We search 10 crystals that contain sulfur for a formation energy of −0.6702 eV/atom, with a tolerance of 0.0400 eV/atom, calculating one candidate at a time with PBEsol+D3(BJ) in the unnamed plane-wave code.

Each candidate is listed below together with its mean atomic mass, which is known in advance.

```
candidate          mean atomic mass (u)
AlGaAg2S4 (I-4)                   55.09
Hg4Te3S (P-43m)                  152.15
SO2 (Aea2)                        21.35
AlCuS2 (P6_3/mmc)                 38.66
Sb2Te2S (R3m)                    106.16
Hg4TeS3 (P-43m)                  128.27
WMoS4 (P-6m2)                     68.01
AgGaS2 (I-42d)                    60.43
AlAgS2 (I-42d)                    49.74
AlAuS2 (P6_3/mmc)                 72.02
```

Earlier results for crystals that contain sulfur show that those with a higher mean atomic mass mostly have a higher formation energy, and we use this to guide the choice.

The search begins with AgGaS2, for which the result is −0.5793 eV/atom.

To bring the value down, we pick a crystal with a lower mean atomic mass: AlAgS2, at 49.74 u. This gives −0.8062 eV/atom.

A linear estimate from the last two results suggests a mean atomic mass of about 56.15 u. Among those left, AlGaAg2S4 is nearest, with 55.09 u. Its result is −0.6915 eV/atom.

That matches the target of −0.6702 eV/atom within the tolerance, and the search is complete after three runs.